## A survey of crystals of two elements in search of a wanted minimum direct gap

The task is to pick, from 14 crystals of two elements, a crystal with a minimum direct gap of 3.1 eV within 0.2 eV. We calculate the minimum direct gap with HSE06 in the unnamed code, one candidate at a time. The geometries used here come from an earlier relaxation with r2SCAN. The following table gives the known mean atomic mass for every candidate.

```
candidate,mean atomic mass (u)
ZrO2 (rutile),41
Lu2Se3 (Immm),117
CaF2 (fluorite),26
SiGe3 (P3m1),61
TiO2 (I4_1/amd),27
InN (wurtzite),64
BAs (wurtzite),43
Ga2O3 (P6_3/mmc),37
YP5 (P2_1/m),41
AlP (wurtzite),29
CdP2 (Pna2_1),58
Ta2O5 (C2/c),63
ZnTe (R3m),96
Nb2S5 (Pbam),49
```

In earlier results for crystals of two elements, the mean atomic mass and the minimum direct gap mostly move in opposite directions, those with a higher mean atomic mass having a smaller minimum direct gap. We follow this trend in choosing.

The first candidate is Lu2Se3, and its minimum direct gap comes out as 2.7 eV. That falls short, so a crystal with a lower mean atomic mass is next. For ZnTe, with a mean atomic mass of 96 u, we find 2.3 eV. The result for ZnTe moved away from the target, against the rule of thumb, so the mean atomic mass is evidently not all that matters. Being below the target, this points to a lower mean atomic mass, so we try InN at 64 u. It yields 0.7 eV. Against expectation, InN moved away from the target, a reminder that the mean atomic mass is only a rough guide. Being below the target, this points to a lower mean atomic mass, so we try Ga2O3 at 37 u. It yields 3.9 eV. The last two results, taken along a straight line, point to a mean atomic mass of about 44 u. Among those left, BAs with 43 u is nearest, and it gives 3.0 eV. BAs meets the target with 3.0 eV, after five runs in total.